The question is this. At what strain along [100] under uniaxial stress does the band gap of AlB5P6 (Cm) reach 0.793 eV, within 0.010 eV? We answer it with PBEsol calculations in PySCF 2.15.1. The geometries come from an earlier relaxation with PBE. Runs are only possible at -1.6, -0.8, 0, +0.8 and +1.6 %.

Run one, at 0 %, returns 0.876 eV.
That is too high. One run cannot show which way to go, so we try a second setting, at −1.6 %. It gives 0.693 eV.
A straight line through the last two runs reaches the target at about −0.73 %. The nearest setting available is −0.8 %. It gives 0.796 eV.
The result falls within the tolerance. No further runs are needed.

All of these runs are collected in the following table. They appear in the order they were carried out.

| strain (%) | band gap (eV) |
|---|---|
| 0 | 0.876 |
| −1.6 | 0.693 |
| −0.8 | 0.796 |